**A search through films that contain gallium for a wanted ionisation energy**

Which of 12 films that contain gallium has an ionisation energy of 4.780 eV, within 0.070 eV? To answer this, the ionisation energy was calculated one candidate at a time using LDA in SIESTA. Before these calculations, the structures of the crystals had been relaxed with a different method, PBEsol. From earlier calculations, the band gap is available for every candidate, as shown in the following table.

| candidate | crystal structure | film | band gap (eV) |
|---|---|---|---|
| LiGaGe(11-20) | P6_3mc | 4.2 Å | 0.2 |
| GaInSbN(11-20) | P3m1 | 7.8 Å | 0.2 |
| Al5GaN6(10-10) | P31m | 14.1 Å | 3.1 |
| ScGaN2(11-20) | R3m | 8.3 Å | 1.6 |
| GaTlTe2(101) | I4/mcm | 10.5 Å | 0.5 |
| Al2Ga2GeO8(001) | C2/m | 15.2 Å | 1.3 |
| Ga2Se3(010) | Cc | 5.8 Å | 1.3 |
| GaAlAs2(11-20) | R3m | 4.0 Å | 1.7 |
| AlGaIn2Sb4(11-20) | P3m1 | 11.2 Å | 0.9 |
| AlGa2In2P5(11-20) | R3m | 4.0 Å | 1.9 |
| Ga2AsP(11-20) | R3m | 7.8 Å | 1.0 |
| AlGa2N3(11-20) | P3m1 | 7.9 Å | 1.8 |

Among films that contain gallium, previous results suggest that when the band gap is larger, the ionisation energy is mostly higher too, so this relation was used to select candidates. The search begins with Al5GaN6(10-10), for which the calculation gives 6.123 eV. This is too high, so the next candidate should have a smaller band gap: AlGa2In2P5(11-20), with a band gap of 1.9 eV, which gives 5.620 eV. The value is above the target, so the search moves to a candidate with a smaller band gap. This is Al2Ga2GeO8(001), whose band gap is 1.3 eV, and it gives 7.018 eV. The value for Al2Ga2GeO8(001) moved away from the target instead of toward it, so the band gap is not the whole story, and further candidates were tried. Since the result is too high, I chose a crystal with a smaller band gap next, namely LiGaGe(11-20) (0.2 eV), and it gives 3.669 eV. From a linear estimate based on the last two results, the target lies at a band gap of about 0.6 eV. I therefore chose GaTlTe2(101), the nearest remaining candidate with 0.5 eV, which gives 4.811 eV. Since this result lies within the tolerance, this crystal is the one being looked for, and the search was complete after five runs.